Which of 8 crystals that contain aluminium has an effective electron mass of 0.176 mₑ, within 0.004 mₑ? The effective electron mass is calculated with vdW-DF2 in SIESTA, one candidate at a time. The crystal structures were relaxed beforehand with PBE.

Previous calculations provide the band gap for all candidates:

| candidate | structure | band gap (eV) |
|---|---|---|
| Al5As3P2 | R3m | 1.658 |
| AlGaIn2N4 | Cm | 0.880 |
| YAlIn2N4 | Cm | 0.826 |
| AlGaIn2P4 | R3m | 0.794 |
| AlIn2BN4 | Cm | 0.729 |
| ScAlIn2N4 | Cm | 1.388 |
| YAl2InN4 | Cm | 1.878 |
| AlGaIn2O6 | R3 | 1.994 |

For crystals that contain aluminium, earlier results show that the effective electron mass is mostly larger where the band gap is larger. This helps in choosing which candidate to try. For a start, YAl2InN4 is taken. Its effective electron mass is 0.220 mₑ. Too high. The search moves to a smaller band gap and takes Al5As3P2 (1.658 eV). Its result is 0.359 mₑ. The result for Al5As3P2 moved away from the target, against the rule of thumb. So the band gap is not all that counts. The search goes on. Since the value is too high, AlIn2BN4 is chosen next for its smaller band gap, 0.729 eV. It gives 0.175 mₑ. This is the crystal the search was aiming for.